Locating the pressure at which TiTa2NbN4 (R3m) reaches a set lattice parameter a

Using the unnamed code with PBE, we vary the pressure for TiTa2NbN4 (R3m) until its lattice parameter a comes to 3.0698 Å, within 0.0010 Å. We can run the calculation at 0, 2, 4, 6 and 8 GPa, but not at any other setting.

The search begins at 2 GPa, which gives 3.0830 Å. The current result is too high, and pressure usually shortens the lattice parameters. The search accordingly continues with 4 GPa and obtains 3.0764 Å. Drawing a straight line through the last two points gives about 6.0 GPa. The nearest setting we can use, 6 GPa, yields 3.0702 Å. The result is close enough to 3.0698 Å, and no further runs are needed.